**Working out the share of Ga replaced by Al needed for a given lattice parameter b in Ga8As7P (Cm)**

The question was at which share of Ga replaced by Al the lattice parameter b of Ga8As7P (Cm) would reach 4.080 Å, within 0.001 Å, and we answered it with revPBE calculations in GPAW 26.7.0. Only the settings 0, 25, 62.5, 75 and 100 % are admissible for the calculations.

Our first try was at 62.5 %, which came out at 4.070 Å. That was too low, and from one run we could not tell which way to move, so we ran a second one at 0 %. It gave 4.087 Å. The linear estimate from the last two runs put the target at about 26 %, so we went to 25 %, the nearest available setting. That gave 4.080 Å. This was close enough to 4.080 Å, so no further runs were needed.